This search asks which of 12 crystals that contain iron has a mean nearest-neighbour distance of 2.692 Å, within 0.010 Å. We calculate the mean nearest-neighbour distance with MACE-MPA-0 in MACE 0.3.16, one candidate at a time. The table below lists the mean atomic mass of each candidate, which is already known.

| candidate | mean atomic mass (u) |
|---|---|
| MnFePdSi (F-43m) | 61 |
| Fe5Pt3 (Im-3m) | 108 |
| Fe2Ni3 (Immm) | 58 |
| NbFe3 (Cu3Au type) | 65 |
| FeRu7 (Fm-3m) | 95 |
| FeCu2Mo (Pmmm) | 70 |
| Fe3Si (Cu3Au type) | 49 |
| Fe2Co3Pt3 (P-4m2) | 109 |
| Fe3Cu5 (P4mm) | 61 |
| Ti2InFe4As (R-3m) | 64 |
| Mg3FeS8 (R-3) | 32 |
| MnGa2FeF10 (C2/m) | 31 |

This trend holds for crystals that contain iron in earlier results: as the mean atomic mass gets higher, the mean nearest-neighbour distance mostly gets larger. It guides which candidate comes next. First, we calculate Fe3Cu5 and obtain 2.536 Å. Too low, so we choose FeCu2Mo, whose mean atomic mass is higher at 70 u. Its result is 2.508 Å. The rule of thumb fails for FeCu2Mo, whose result moves away from the target. Other factors besides the mean atomic mass matter. To raise the value, the next candidate is FeRu7, with a higher mean atomic mass of 95 u. It gives 2.689 Å. This is the crystal the search looks for, so the search stops.